# Finding the strain along [1-100] under uniaxial stress that gives SrHfNi2Sb2 (R3m) a chosen transverse strain

What strain along [1-100] under uniaxial stress gives SrHfNi2Sb2 (R3m) a transverse strain of 0.81 %, within 0.07 %? PBEsol calculations in VASP provide the answer. The choice is limited to -2, -1, +1 and +2 %, since runs are possible only there.

Starting at +1 %, the value is -0.34 %.

So far the result is too low, and a crystal that is stretched in one direction usually shrinks across it. The search therefore continues with -2 %, giving 0.77 %.

This meets the target of 0.81 % within the tolerance after two runs.